Which strain along [0001] under uniaxial stress brings the band gap of BaAlBO3F2 (P-62c) to 10.532 eV, within 0.010 eV, was established by successive GLLB-SC calculations with GPAW. The atomic positions and cell shapes had been optimized beforehand with r2SCAN. Calculations are available only at -1.5, -0.75, 0, +0.75 and +1.5 %, so the search is confined to these settings.

Starting at 0 %, the calculation gives 10.626 eV. To learn how the value responds, a second run at −1.5 % follows the first, too high, result. It gives 10.725 eV. The straight line connecting the two latest results crosses the target at about +1.42 %, and the nearest available choice, +1.5 %, gives 10.525 eV. This lies within the tolerance, and the search ended there.